# Search among crystals that contain indium for a given Young's modulus

Of 10 crystals that contain indium, the one whose Young's modulus equals 219 GPa to within 10 GPa is to be identified. Calculations are done singly, with PET-MAD-S 1.6 using UPET.

The table below lists the formation energy of the candidates, taken from previous calculations.

| candidate | formation energy (eV/atom) |
|---|---|
| Al4InSb2As3 (Cm) | -0.408 |
| AlGaInH9 (P3m1) | 0.202 |
| InTe (rock salt) | -0.408 |
| YInN2 (R-3m) | -1.005 |
| In3SbAs2 (P2/m) | -0.091 |
| Sr2AlInSn2 (P6_3mc) | -0.570 |
| Sc2Al2InN5 (R-3m) | -1.389 |
| GaIn3Sb3P (Pmm2) | -0.219 |
| ScInN2 (P4/mmm) | -1.049 |
| Al3Ga4InAs8 (P3m1) | -0.480 |

The choice is guided by a trend seen in earlier results for crystals that contain indium: where the formation energy is higher, the Young's modulus is mostly lower.

The first calculation, for Al4InSb2As3, yielded 79 GPa. The result falls short of the target. The next candidate is therefore YInN2, whose formation energy is lower at -1.005 eV/atom. Its result was 220 GPa. The result matches the target of 219 GPa, so this is the crystal that was looked for. The search took two runs.